This section describes a search over 11 crystals that contain niobium. The target is a longitudinal speed of sound of 7.9 km/s, with a tolerance of 0.1 km/s, and each longitudinal speed of sound is computed with PBEsol in VASP, one candidate at a time.

Below are the candidates together with their known mean atomic mass.

\begin{tabular}{lrr}
\hline
candidate & structure & mean atomic mass (u) \\
\hline
Zr2NbB6 & R-3m & 37.80 \\
NbNiSi & half-Heusler & 59.89 \\
HfNbNO3 & P2\_1 & 55.57 \\
ScNbGe2O8 & I-4m2 & 34.26 \\
TaNb2Ru3 & P4/mmm & 111.66 \\
TaNb6 & I4/mmm & 105.48 \\
NbW2CN2 & P3m1 & 83.44 \\
LiNbS2 & P6\_3/mmc & 40.99 \\
TaNbSi2 & P4/mmm & 82.51 \\
Nb3W & Fm-3m & 115.64 \\
TaNbP2O10 & P4mm & 35.41 \\
\hline
\end{tabular}

In crystals that contain niobium, as earlier results show, the longitudinal speed of sound mostly decreases as the mean atomic mass becomes higher. This served as our guide in the search.

The first candidate is TaNbSi2, and its longitudinal speed of sound comes out as 5.6 km/s.

The result is below the target. We therefore pick ScNbGe2O8, whose mean atomic mass is lower at 34.26 u, and obtain 7.9 km/s.

This crystal is the one the search was after. Finding it took two runs in total.